Which pressure gives GaAlN2 (R-3m) the right lattice parameter c

The question here is at which pressure the lattice parameter c of GaAlN2 (R-3m) reaches 14.12 Å, within 0.01 Å. We'll answer it with LDA calculations in Quantum ESPRESSO. The runs are limited to 0, 3, 6 and 12 GPa, with nothing in between.

Our first run is at 0 GPa, and it comes out at 14.22 Å. The value so far is too high, and we know that pressure usually shortens the lattice parameters. That points us to 3 GPa, which gives 14.17 Å.

A straight line through the last two runs hits the target at about 6.0 GPa. The nearest setting we can use is 6 GPa, which gives 14.12 Å. This is close enough to 14.12 Å, within the tolerance, so the search is done after three runs.